The search covers 12 crystals of space group P2/m, looking for a formation energy of -2.5842 eV/atom with a tolerance of 0.0800 eV/atom. Each candidate is calculated separately with PBEsol in VASP 6.6.1. Earlier calculations provide the mean nearest-neighbour distance of all candidates, as summarized below.

| candidate | mean nearest-neighbour distance (Å) |
|---|---|
| ZrTi2N3 | 2.14 |
| Si3GeO8 | 1.79 |
| Mg3Al5 | 2.90 |
| MgGaTe2I | 2.79 |
| Ta3Nb | 2.83 |
| TaSbS5 | 2.43 |
| Au2PdPt | 2.81 |
| CaTi2S4 | 2.47 |
| Fe3CoNiPt3 | 2.56 |
| LiScTaS4 | 2.48 |
| Cr2CuS4 | 2.35 |
| TaNb3Se8 | 2.55 |

Earlier results for crystals of space group P2/m show that those with a larger mean nearest-neighbour distance mostly have a higher formation energy, and this guides the choice of candidates.

1. Cr2CuS4 comes first and gives -0.5624 eV/atom.
2. The value is too high, which points to a smaller mean nearest-neighbour distance. The next candidate, Si3GeO8 at 1.79 Å, gives -2.5459 eV/atom.

This crystal is the one sought, which ends the search after two runs.